The aim is to find, among 13 crystals of space group Cm, a crystal whose band gap is 1.23 eV to within 0.10 eV. The band gap was computed with PBE+D3 in CP2K 2026.2, one candidate at a time. All structures were taken from an earlier relaxation with PBEsol. The table below lists the mean atomic mass of each candidate, which is already known.

```
candidate    mean atomic mass (u)
AlGaO3                       28.9
Ge7C                         65.1
AlGaSe3                      66.7
AlGaS3                       38.6
Cu5Ag4Sn2Sb                  92.4
ZnCd2TeSe2                   96.0
MgZn3O4                      35.6
Zn3CdO4                      46.6
InCuAg                       95.4
Hg6Te5Se                    160.0
Ga3AlN4                      36.5
ZnCd2Te3                    112.2
AlGaIn2As4                   78.3
```

The choice is guided by earlier results for crystals of space group Cm: those with a higher mean atomic mass mostly have a smaller band gap.

We started with AlGaSe3, which gives 0.73 eV. The result falls short of the target, which points to a crystal with a lower mean atomic mass. For Zn3CdO4, with 46.6 u, the value is 0.36 eV. For Zn3CdO4, the value moved away from the target instead of toward it. Clearly the mean atomic mass is not the only factor, but the search goes on. Since the result is too low, we moved to a lower mean atomic mass and calculated AlGaO3 (28.9 u), obtaining 3.22 eV. A straight line through the last two results puts the target at a mean atomic mass of about 41.2 u. Of the candidates left, AlGaS3 comes nearest (38.6 u), and it gives 1.30 eV. With this result, the crystal is identified after four runs.